The aim here is to find the biaxial strain in the (110) plane at which Cs2InCuBr6 (I4/mmm) attains a minimum direct gap of 1.053 eV, to within 0.006 eV. The answer comes from calculations with PBE+D3, run in SIESTA 5.4.2. All structures entered the calculations already relaxed, the relaxation having been done with PBE. Within this study, a crystal can be computed at -0.75, 0, +0.75 and +1.5 % only.

The first run, at 0 %, gives 1.027 eV. This is too low, and a single run does not show which way to go, so a second run is made at +0.75 %. It gives 1.057 eV. This meets the target within the tolerance, and two runs were needed in all. Interpolation suggests that the precise value of 1.053 eV lies at around +0.650 %.